### A search for a target change in volume per atom of Hf3TiB4 (Cmmm) by adjusting the pressure

Calculations with SevenNet-l3i5 in SevenNet 0.13.0 are used to find the pressure at which Hf3TiB4 (Cmmm) has a change in volume per atom of -5.96 %, to within 0.20 %. The choice is limited to 3, 6, 9 and 12 GPa, because runs were possible only at these settings.

We start at 9 GPa, which gives -4.57 %. Too high so far, and with only one run the direction is not known. A second run at 12 GPa gives -5.87 %. The difference from the target is within the tolerance, and the search was complete after two runs.